At which strain along [100] under uniaxial stress does the density of Ag5Au3 (Pm) reach 13.748 g/cm³, within 0.007 g/cm³? Calculations with EAM in LAMMPS answer this. Calculations are available only at the following settings: -2, -1, 0, +1 and +2 %.

At 0 %, the result is 13.824 g/cm³.

So far the result is too high. It is known that stretching a crystal usually lowers its density. The search therefore continues with +2 % and obtains 13.746 g/cm³.

The result is close enough to the target of 13.748 g/cm³, and the search stops here.

Exactly 13.748 g/cm³ would follow at about +1.95 %, interpolated between the runs.